## Setting the mean nearest-neighbour distance of LuYO3 (R32) by share of O replaced by S

At which share of O replaced by S does the mean nearest-neighbour distance of LuYO3 (R32) reach 2.4768 Å, within 0.0200 Å? PBE calculations in VASP answer this. Calculations are available only at 0, 16.7, 50, 83.3 and 100 %.

The search starts at 100 %, which gives 2.6888 Å. The opening run, at an extreme setting, gave too high a value. That leaves settings on a single side. Next is 83.3 %, with a result of 2.4865 Å. That result meets the target of 2.4768 Å within the tolerance. The search stops after two runs.